Here we search for the share of Ti replaced by Si that brings the volume per atom of TiO2 (P4_2/mnm) to 9.958 Å³ within 0.080 Å³, using rigid-ion Morse in LAMMPS 22 Jul 2025. Keep in mind that runs are possible only at 0, 25, 50 and 75 %.

Our first calculation is at 75 %. It gives 8.876 Å³. The first run used a setting at one end of the range, and its value came out too low. That leaves only settings on one side, so the next run uses 25 %, which gives 9.936 Å³. This matches the target of 9.958 Å³ within the tolerance, so the search stops after two runs.